### Finding the biaxial strain in its plane that gives NbMoTe2Se2 (single layer) a target density of states near the Fermi level

The question is at which biaxial strain in its plane the density of states near the Fermi level of NbMoTe2Se2 (single layer) reaches 0.452 states/eV per atom, within 0.006 states/eV per atom. This is answered by calculations with PBEsol in GPAW. It should be kept in mind that calculations are possible at -3, -1.5, 0, +1.5 and +3 % and at no other settings.

The initial run was done at 0 % and yields 0.473 states/eV per atom.

Too high a value is obtained. To find the direction, a further run was made at -1.5 %, with a result of 0.453 states/eV per atom. That lies within the tolerance, and no further runs were needed.